**Adjusting biaxial strain in the (0001) plane to reach a chosen band gap in GaBAs2 (R3m)**

The question is at which biaxial strain in the (0001) plane the band gap of GaBAs2 (R3m) comes to 0.52 eV, within 0.01 eV. The runs use GLLB-SC in GPAW. The crystal structures were relaxed beforehand with r2SCAN, a different method. Runs are possible only at 0, +0.8, +1.6 and +2.4 %.

At +1.6 %, the first run gives 0.43 eV. Too low. With one run, the way to go is unclear. The second run, at 0 %, gives 0.60 eV. Drawing a straight line through the last two results points to about +0.75 %. The next run is at +0.8 %, the nearest possible. It gives 0.52 eV. This lies within the tolerance. The search is complete after three runs.

The runs are collected in the table below. The order is that of execution.

\begin{tabular}{lr}
\hline
strain (\%) & band gap (eV) \\
\hline
1.6 & 0.43 \\
0 & 0.60 \\
0.8 & 0.52 \\
\hline
\end{tabular}